We want the biaxial strain in the (11-20) plane that brings the mean nearest-neighbour distance of ZrRuSi (P-62m) to 2.570 Å, give or take 0.001 Å. Calculations with PBEsol, run in GPAW 26.7.0, are used to find it. Worth bearing in mind that runs are limited to 0, +1, +2 and +3 %.

We begin at 0 %, which gives 2.563 Å.

+1 % was chosen next because stretching a crystal usually moves its atoms apart and the last value was too low. It comes out at 2.569 Å.

This meets the target of 2.570 Å to within the tolerance, and the search ends.